Among 11 sheets that contain platinum, the aim is to find one with an ionisation energy of 5.30 eV, within 0.04 eV, by calculating the ionisation energy with PBE+D3(BJ) in the unnamed code for one candidate after another.

Values of the band gap for all candidates are available from earlier calculations and appear below.

| candidate | form | band gap (eV) |
|---|---|---|
| Hf4PtSe2S8 | single layer | 0.86 |
| PdPtCl4 | 2 layers | 1.07 |
| HfPt2S6 | single layer | 1.26 |
| PtSn2Se2S4 | single layer | 1.43 |
| PtSnS4 | 3 layers | 1.06 |
| PtSnSe4 | single layer | 0.82 |
| Pt3Se4S2 | 2 layers | 0.40 |
| TiPtSnSe6 | 3 layers | 0.49 |
| PtSe2 | single layer | 1.36 |
| HfPt2Se6 | single layer | 0.72 |
| PtS2 | 4 layers | 0.42 |

The choice is guided by earlier results for sheets that contain platinum: in these, a larger band gap mostly comes with a higher ionisation energy. The search starts with PtSe2, which gives 5.65 eV. Since the result is too high, the next candidate has a smaller band gap. This is PtSnS4, at 1.06 eV, and it gives 5.96 eV. Here the rule of thumb fails: PtSnS4 moved the result away from the target, and the band gap is clearly not all that counts. The search proceeds. With the result above the target, TiPtSnSe6 is chosen for its smaller band gap of 0.49 eV. It gives 5.37 eV. On a straight line through the two latest results, the target lies near a band gap of 0.42 eV. Among the remaining candidates, PtS2 (0.42 eV) is closest and yields 5.31 eV. Since this is within the tolerance of the target value, this crystal is the one that was looked for, found after four runs.